The Debye temperature of crystals that contain lithium: locating a target value

Exercise: which of 8 crystals that contain lithium has a Debye temperature of 185.6 K, within 10.0 K? The Debye temperature is calculated with PET-OMAD-S in UPET 0.3.1, one candidate at a time. Each candidate's mean nearest-neighbour distance is known from earlier calculations and is shown in the table.

| candidate | structure | mean nearest-neighbour distance (Å) |
|---|---|---|
| LiCdBi | half-Heusler | 2.94 |
| Li4I3Br | Pm-3m | 2.90 |
| LiMgSn | P6_3/mmc | 2.92 |
| LiAl2Pt | Heusler | 2.61 |
| LiAlC | P6_3/mmc | 2.18 |
| LiInS2 | I-42d | 2.43 |
| Li4Al4Si3Ge | P-43m | 2.55 |
| Li2VCuS4 | P-42m | 2.25 |

To choose, we look at earlier results for crystals that contain lithium. There, a lower Debye temperature mostly goes with a larger mean nearest-neighbour distance.

1. We start with LiAlC. The result is 678.0 K.
2. The result lies above the target. So we turn to LiCdBi, which has a larger mean nearest-neighbour distance of 2.94 Å. Its value is 178.6 K.

This crystal meets the target of 185.6 K. We stop after two runs.